Which of these 11 crystals of space group R3m reaches a minimum direct gap of 2.981 eV (within 0.200 eV)? We check one candidate after another with HSE06@PBE calculations in GPAW. Before these calculations, all structures were relaxed with PBEsol. For each candidate the mean atomic mass is already available:

```
candidate  mean atomic mass (u)
AlInTeC                    70.4
CsS3Cl                     52.9
KCNO                       20.3
K4ZnAsP                    46.8
RbLiTa2O6                  55.0
KClO3                      24.5
Al2AsP                     40.0
SrZnTeSe                   89.9
LiSbTeO                    68.1
In2AsP                     83.9
Si3SnO8                    27.6
```

In earlier results for crystals of space group R3m, the crystals with a smaller minimum direct gap were mostly the ones with a higher mean atomic mass, so we use the mean atomic mass to guide the search.

Our first calculation is for AlInTeC. The result is 1.117 eV.

That is too low. The next candidate, CsS3Cl, has a lower mean atomic mass (52.9 u) and gives 3.007 eV.

This is close enough to the target of 2.981 eV, so the search ends with this crystal after two runs.